For 12 crystals that contain hafnium, r2SCAN+rVV10 calculations in VASP 6.6.1 determine the band gap one crystal at a time until one matches 4.592 eV within 0.100 eV. We take the crystal structures from relaxations carried out with PBE+D3(BJ).

The table below lists the mean atomic mass of each candidate, which is already known.

```
candidate   structure  mean atomic mass (u)
ZrHfO4          P-3m1                    56
HfSnTe4         P-3m1                   135
Hf5Se2S8        P-3m1                    87
HfPtTe2Se2         Pm                   131
HfTiSe4         P-3m1                    90
HfNCl            R-3m                    76
HfSn4S10         C2/m                    65
ZrHfSe2S2        P3m1                    82
HfSeS            P2/m                    97
HfTiS6             Pm                    52
HfVSe3S          P3m1                    83
HfTeSe           C2/m                   128
```

The search draws on a trend from earlier results: crystals that contain hafnium with a higher mean atomic mass mostly have a smaller band gap. We start with HfTeSe, whose band gap comes out as 0.000 eV. To raise the value, the next candidate is ZrHfO4, with a lower mean atomic mass of 56 u. It gives 4.553 eV. This crystal meets the target, and the search ends.